Using LDA in Quantum ESPRESSO, candidates from 12 crystals with the zinc-blende structure are calculated one after the other until one has a linear thermal expansion coefficient at 300 K within 0.20 ×10⁻⁶/K of 5.86 ×10⁻⁶/K. Earlier calculations already give the Debye temperature of every candidate, listed below.

| candidate | elastic Debye temperature (K) |
|---|---|
| TiN | 654.15 |
| GaAs | 341.17 |
| BN | 1929.31 |
| ZnTe | 232.41 |
| ZnS | 366.60 |
| InAs | 239.74 |
| BeTe | 340.30 |
| AlSb | 286.29 |
| AlN | 929.94 |
| BeSe | 462.27 |
| BAs | 687.75 |
| GeC | 740.78 |

Among crystals with the zinc-blende structure, a higher Debye temperature has mostly gone with a smaller linear thermal expansion coefficient at 300 K in earlier results, so the choice is made with that in mind.

TiN is calculated first and gives 2.93 ×10⁻⁶/K.

Below target, so the next pick is ZnTe, whose Debye temperature, 232.41 K, is lower. Result: 7.07 ×10⁻⁶/K.

The two most recent results, joined by a straight line, point to a Debye temperature of roughly 355.67 K. ZnS, with 366.60 K, is the nearest remaining candidate, and its calculation gave 5.70 ×10⁻⁶/K.

This is the crystal we were looking for, so the search stops here.